PET-OMAD-S calculations in UPET, one candidate at a time, are used to find which of 9 crystals of space group P-3m1 reaches a bulk modulus of 208.6 GPa within 8.0 GPa. From earlier calculations, the candidates have the following volumes per atom:

```
candidate  volume per atom (Å³)
Ta2Nb2BC                   14.1
ZrMo3C2N2                  10.7
TiTa5C6                    10.8
ZrNb2MoN4                  10.8
In3Pd2                     19.6
Sr2CaTe3                   34.3
Hf2TiC3                    11.5
Ti3RuOs2                   14.3
Al3CoIr2                   12.8
```

The choice is guided by earlier results for crystals of space group P-3m1: those with a larger volume per atom mostly have a lower bulk modulus.

We start with Hf2TiC3, whose bulk modulus comes out as 229.6 GPa. Too high. A larger volume per atom is needed, so Al3CoIr2 (volume per atom 12.8 Å³) is calculated, giving 211.6 GPa. This crystal is the one sought, and the search ends.